Matching a set formation energy within crystals that contain hafnium

Among 12 crystals that contain hafnium, a formation energy of -2.25 eV/atom (tolerance 0.10 eV/atom) is sought. Each candidate is calculated in turn with LDA using VASP 6.6.1.

The mean nearest-neighbour distance of each candidate is known from previous calculations:

```json
[
  {"candidate": "Hf3TiC4 (R-3m)", "mean nearest-neighbour distance (Å)": 2.24},
  {"candidate": "Zr2HfSe6 (P-3m1)", "mean nearest-neighbour distance (Å)": 2.74},
  {"candidate": "Hf3Ga3In2 (P-6m2)", "mean nearest-neighbour distance (Å)": 2.84},
  {"candidate": "Hf5Si3 (P6_3/mcm)", "mean nearest-neighbour distance (Å)": 2.67},
  {"candidate": "Hf2NbIrO8 (Cmm2)", "mean nearest-neighbour distance (Å)": 2.00},
  {"candidate": "Hf2Ta3 (C2/m)", "mean nearest-neighbour distance (Å)": 2.82},
  {"candidate": "Zr2Hf3N5 (R-3m)", "mean nearest-neighbour distance (Å)": 2.23},
  {"candidate": "Ba2HfNbO6 (P4/mmm)", "mean nearest-neighbour distance (Å)": 2.20},
  {"candidate": "HfW3Si5 (Cm)", "mean nearest-neighbour distance (Å)": 2.55},
  {"candidate": "ZrHfSi2 (Pmmm)", "mean nearest-neighbour distance (Å)": 2.71},
  {"candidate": "HfTiOs2As2 (Amm2)", "mean nearest-neighbour distance (Å)": 2.53},
  {"candidate": "HfZn6W (P4/mmm)", "mean nearest-neighbour distance (Å)": 2.69}
]
```

The choice follows a trend seen in earlier results for crystals that contain hafnium: where the mean nearest-neighbour distance is larger, the formation energy is mostly higher. The first candidate is Hf3TiC4, with a calculated formation energy of -0.98 eV/atom. The result exceeds the target. Next is a crystal with a smaller mean nearest-neighbour distance, Hf2NbIrO8 (2.00 Å), which gives -3.00 eV/atom. Since the value is below the target, a candidate with a larger mean nearest-neighbour distance follows: Ba2HfNbO6, at 2.20 Å. Result: -3.52 eV/atom. Ba2HfNbO6 does not follow the rule of thumb: its result moved away from the target. Other factors besides mean nearest-neighbour distance play a part. To bring the value up, Zr2Hf3N5 is taken next, with a larger mean nearest-neighbour distance of 2.23 Å. It gives -2.21 eV/atom. The target value -2.25 eV/atom is met by this crystal, and the search stops.